Among 13 crystals of space group P4/mmm, I looked for one with an elastic constant C33 of 66.53 GPa, within 10.00 GPa, calculating one at a time with PBEsol in GPAW 26.7.0. For each candidate, the mean nearest-neighbour distance is known from previous calculations:

| candidate | mean nearest-neighbour distance (Å) |
|---|---|
| ZnPd | 2.628 |
| Al2PtMo | 2.669 |
| YAlAs2 | 2.772 |
| LaYAl2O6 | 2.010 |
| NaLiCl2 | 2.683 |
| Tl2BrF | 3.101 |
| ZrNbCN | 2.240 |
| Ga2FePt | 2.536 |
| AgRu3 | 2.642 |
| InCuPb2 | 3.184 |
| TiTaAl2 | 2.803 |
| NbMoGe4 | 2.706 |
| GaCuS2 | 2.463 |

To choose, I relied on what earlier results show for crystals of space group P4/mmm: where the mean nearest-neighbour distance is larger, the elastic constant C33 is mostly lower.

Starting with GaCuS2, I got an elastic constant C33 of 188.95 GPa.

The value was above the target. Going to a larger mean nearest-neighbour distance meant NaLiCl2, at 2.683 Å, which gave 63.44 GPa.

That matches the target of 66.53 GPa, so the search among the crystals ended here after two runs.